Runs with PBEsol in the unnamed code were made to find the pressure at which MgO (rock salt) had a band gap of 4.49 eV, within 0.02 eV. Only the settings -2, -1, 0, 0.3, 0.7, 1.5, 3, 5, 7.5 and 10 GPa were available for the runs.

A first calculation was made at 0 GPa. The result was 4.62 eV. Being too high, the first result alone did not indicate which way to move. A second run at -1 GPa gave 4.56 eV. A straight line through the last two runs reached the target at about -2.17 GPa. The nearest setting available was -2 GPa, which gave 4.50 eV. This was within the tolerance of the target, and the search ended after three runs.